At which pressure does ZrHfCl8 (P2) reach a lattice parameter b of 7.04 Å, within 0.04 Å? We settle this with PBE+D3(BJ) calculations done in GPAW 26.7.0. We can run the calculation at 0, 2, 4 and 8 GPa, but not at settings between these values.

At 0 GPa, the starting point, the result is 7.37 Å.

Our current value was too high. Physics helps here: pressure usually shortens the lattice parameters. That fixes the side of the next setting, 4 GPa, and the run there gave 6.88 Å.

Drawing a straight line through the last two results puts the target at roughly 2.7 GPa. The next run was therefore at 2 GPa, the nearest available setting, and gives 7.05 Å.

That meets the target of 7.04 Å within the tolerance, which ends the search after three runs.